At which share of Sr replaced by Ca does the band gap of Sr2BrN (R-3m) reach 1.92 eV, within 0.02 eV? This is answered by calculations with PBEsol in VASP 6.6.1. The possible settings for a run are limited to 0, 25, 50, 75 and 100 %, so the answer has to be found among these values.

Starting at 25 %, the result is 1.87 eV.
The value is too low so far. To learn how it responds, the next run is at 0 %, giving 1.84 eV.
A straight line through the last two runs reaches the target at about 67 %. The nearest available setting is 75 %, which gives 2.11 eV.
Since the results at 25 % and 75 % bracket the target, 50 % is chosen in between and yields 1.92 eV.
That is within the tolerance, and no further run is needed.